Task: find the pressure at which the lattice parameter c of GePbO2 (Cm) reaches 11.58 Å, within 0.05 Å. Each trial is a rev-vdW-DF2 calculation in VASP. For this exercise, the available settings are limited to 0, 2, 4 and 8 GPa.

Starting at 4 GPa, the result is 10.97 Å. So far the result is too low, and it is known that pressure usually shortens the lattice parameters. The search therefore continues with 2 GPa and obtains 11.20 Å. Drawing a straight line through the last two results gives an estimate of about −1.3 GPa. We run at 0 GPa, the nearest available setting, and get 11.60 Å. The target of 11.58 Å is now met within the tolerance, and the search is complete.

In the table that follows, the runs described above are given in the same order as they were run.

| pressure (GPa) | c (Å) |
|---|---|
| 4 | 10.97 |
| 2 | 11.20 |
| 0 | 11.60 |